### The maximum zone-centre phonon frequency without LO shift across crystals of three elements and the search for a match

We searched 9 crystals of three elements for a maximum zone-centre phonon frequency without LO shift of 1006 cm⁻¹ (within 30 cm⁻¹). The maximum zone-centre phonon frequency without LO shift of each candidate was computed in turn with PET-OMAD-S in UPET. For guidance we list the known mean atomic mass of each candidate:

| candidate | mean atomic mass (u) |
|---|---|
| NbAsP (C2/m) | 66 |
| Rb2TiCl6 (Fm-3m) | 48 |
| Ge3Sn3N8 (P-6) | 49 |
| Si2PbN4 (Cc) | 46 |
| GaIr2Sn (P-6m2) | 143 |
| La2Be3P4 (P-6m2) | 48 |
| BaAuAs (P6_3/mmc) | 136 |
| Ca2GaPb (Amm2) | 89 |
| SiGe5P8 (Pm) | 46 |

Among crystals of three elements, a higher mean atomic mass has mostly gone together with a lower maximum zone-centre phonon frequency without LO shift in earlier results. This trend guides which candidate we try next.

The first candidate is BaAuAs, with a maximum zone-centre phonon frequency without LO shift of 153 cm⁻¹. Being below the target, this calls for a candidate with a lower mean atomic mass. Si2PbN4, at 46 u, gives 995 cm⁻¹. That result lies within the tolerance, which makes this crystal the one sought. The search took two runs in total.